The pressure at which the density of GeSe (rock salt) equals 5.899 g/cm³, to within 0.010 g/cm³, is found by calculations in VASP with r2SCAN+rVV10. The calculations are restricted to the settings 0, 1, 2 and 3 GPa.

The search begins at 0 GPa, where the value is 5.741 g/cm³. The value so far is too low. Since pressure raises the density, the next run uses 1 GPa. It gives 5.825 g/cm³. A line through the last two points meets the target at about 1.9 GPa. The run at 2 GPa, the nearest setting, yields 5.905 g/cm³. The tolerance is met, so no further run is needed.

All runs are summarised below, in the order of execution.

| pressure (GPa) | density (g/cm³) |
|---|---|
| 0 | 5.741 |
| 1 | 5.825 |
| 2 | 5.905 |